Among 15 films with (11-20) faces that contain tellurium, we look for one with an ionisation energy of 5.48 eV, to within 0.04 eV. Each candidate is calculated in turn, with PBEsol in the unnamed code. For reference, these are the band gaps of the candidates from earlier calculations.

```
candidate	crystal structure	film	band gap (eV)
Zn2Cd2TeS3(11-20)	P3m1	10.1 Å	1.167
TlBiTe2(11-20)	R-3m	4.5 Å	0.954
ZnSnTeSe(11-20)	R3m	8.1 Å	1.010
Ag6TeO6(11-20)	R-3	10.3 Å	0.273
GeSnTeSe(11-20)	R3m	4.2 Å	0.803
CdTe(11-20)	wurtzite	6.9 Å	1.850
ZnHgTeSe(11-20)	R3m	8.6 Å	0.927
MgCdTe2(11-20)	P3m1	11.4 Å	1.923
CdHgTeS(11-20)	R3m	6.5 Å	0.994
Mg2CdHgTe4(11-20)	P3m1	9.2 Å	1.657
AlAuTe2(11-20)	P3m1	6.6 Å	0.467
Pb5TeSeS3(11-20)	R3m	4.3 Å	1.547
GeSn4Te5(11-20)	R-3m	8.8 Å	0.370
Zn5Te4Se(11-20)	R3m	6.4 Å	1.525
Pb3TeSeS(11-20)	P3m1	6.5 Å	0.518
```

Earlier results for films with (11-20) faces that contain tellurium show that those with a larger band gap mostly have a higher ionisation energy. We use this to guide the choice.

The first candidate, Zn5Te4Se(11-20), comes out at 5.29 eV. That is too low, so next we take a crystal with a larger band gap: CdTe(11-20), whose band gap is 1.850 eV. It gives 5.48 eV. That is within the tolerance, so the search is over.